## Setting pressure so that Cs2NaYCl6 (Fm-3m) has the wanted band gap

Which pressure gives Cs2NaYCl6 (Fm-3m) a band gap of 8.718 eV, within 0.004 eV? Each run is a GLLB-SC calculation in GPAW 26.7.0. Structures were relaxed beforehand with r2SCAN. Only the settings 0, 0.5, 1 and 1.5 GPa are open for runs.

Run 1 at 0.5 GPa yields 8.692 eV. This is too low, but one point gives no direction. Trying 0 GPa, which gives 8.720 eV. This meets the target within the tolerance, and no further runs are needed.